## Finding a crystal with a target band gap among crystals that contain tellurium

Using B3PW91 in PySCF, we compute the band gap of 12 crystals that contain tellurium one by one until a candidate reaches 0.97 eV within 0.06 eV. Before computing these values, we optimize the structures with PBE.

We list the known mean atomic mass of the candidates below.

| candidate | structure | mean atomic mass (u) |
|---|---|---|
| Cd2HgTe3 | Imm2 | 134.70 |
| Pb4TeS3 | Pm-3m | 131.57 |
| Cd2TeSe | P-4m2 | 107.85 |
| SnPbTeS | R3m | 121.39 |
| Ge3SnTe3Se | Cm | 99.80 |
| Cd2TeSe | R3m | 107.85 |
| Zn2TeSe | P-4m2 | 84.33 |
| HgCdTe2 | R3m | 142.05 |
| InCuTe2 | P3m1 | 108.39 |
| Sc2GeTe4 | I-4m2 | 96.13 |
| ZnTe | zinc blende | 96.49 |
| Cd4Te2SeS | Pm | 101.98 |

The choice of candidates follows a trend seen in earlier results for crystals that contain tellurium. In these, a higher mean atomic mass usually comes with a smaller band gap.

The first candidate is Ge3SnTe3Se, whose band gap comes out at 1.04 eV.

A higher mean atomic mass should lower the result, so we calculate Cd4Te2SeS, with 101.98 u, and find 1.12 eV.

Contrary to the rule of thumb, Cd4Te2SeS takes the value further from the target. The mean atomic mass evidently does not decide the outcome alone, and the search goes on. To bring the value down, we move to Cd2TeSe (P-4m2), which has a higher mean atomic mass (107.85 u). Its result is 1.39 eV.

The result for Cd2TeSe (P-4m2) moves away from the target, against the rule of thumb, so the mean atomic mass is not all that counts. We continue the search. To bring the value down, we move to SnPbTeS, which has a higher mean atomic mass (121.39 u). Its result is 0.96 eV.

This makes it the crystal sought, and the search stops here.